### Tuning the Fermi velocity of TiW (Cmmm) by biaxial strain in the (010) plane

Runs with r2SCAN in the unnamed code are used to find the biaxial strain in the (010) plane at which TiW (Cmmm) reaches a Fermi velocity of 4.080 ×10⁵ m/s. A deviation of up to 0.020 ×10⁵ m/s is accepted. The settings available for runs are 0, +1, +2 and +3 %, and no others.

At +2 %, the first run yields 4.033 ×10⁵ m/s.
This is too low. One run does not show which way to go. A second run at +1 % gives 4.110 ×10⁵ m/s.
The search ends without a match. Settings +1 % and +2 % are neighbours, and 4.080 ×10⁵ m/s falls between their results. Neither lies within the tolerance. Closest is +1 %, which gives 4.110 ×10⁵ m/s. Interpolating between the two results gives about +1.4 %.